Mean nearest-neighbour distance of Al5InP6 (Cm) as a function of share of P replaced by As

The question is at which share of P replaced by As the mean nearest-neighbour distance of Al5InP6 (Cm) comes to 2.374 Å to within 0.005 Å. It is answered by calculations with PBEsol in VASP 6.6.1. The protocol allows calculations at 0, 33.3, 50, 83.3 and 100 % and at no intermediate or further settings.

First setting: 33.3 %. Result: 2.395 Å. With the result above the target and only one point available, a probe at 0 % follows and yields 2.376 Å. The value is within the tolerance, which ends the search after two runs.